We ask at which biaxial strain in the (001) plane the basal-plane Drude plasma energy of NbC (rock salt) reaches 7.77 eV, within 0.02 eV, and answer with PBEsol calculations in Quantum ESPRESSO 7.5. Runs are available at -1.6, -0.8, +0.8 and +1.6 % and at no other setting.

We start at +0.8 % and obtain 7.51 eV. This is too low, and one run does not show which way to go, so we try -1.6 % next. It gives 7.78 eV.

The value is close enough to the target, so the search concludes after two runs. Interpolating between the runs, we expect exactly 7.77 eV at about -1.511 %.